Among 9 films with (11-20) faces, a crystal with an electron affinity of 4.00 eV, within 0.04 eV, is sought. Candidates are calculated one after the other with vdW-DF-C09 in SIESTA. Relaxation of the crystal structures was carried out earlier with PBEsol. Earlier calculations provide the band gap of every candidate, as shown below.

```
candidate          crystal structure    film  band gap (eV)
LiTaO3(11-20)                    R3c   7.7 Å           3.04
InBAsP(11-20)                   P3m1   7.4 Å           0.78
GaAs(11-20)                 wurtzite   6.0 Å           0.86
MgZn3O4(11-20)                  P3m1   6.5 Å           1.96
AlGa3AsP3(11-20)                 R3m   9.7 Å           0.85
ZnSiBiAs(11-20)                  R3m   4.2 Å           0.78
ScAlO3(11-20)                    R3c  10.1 Å           3.89
Cd5Te2SeS2(11-20)                R3m   4.3 Å           2.26
CdSnP2(11-20)                    R3m   8.3 Å           0.57
```

In choosing candidates, use is made of earlier results for films with (11-20) faces, in which a smaller electron affinity was mostly found where the band gap was larger.

A first calculation was made for ScAlO3(11-20), giving 2.84 eV. To bring the result up, a candidate with a smaller band gap is needed. The next calculation is for GaAs(11-20), with a band gap of 0.86 eV, and gives 4.44 eV. According to a straight line through the last two results, a band gap of about 1.69 eV is needed. The nearest remaining candidate, MgZn3O4(11-20) (1.96 eV), gave 4.01 eV. With this result, the crystal sought is identified, and the search is stopped.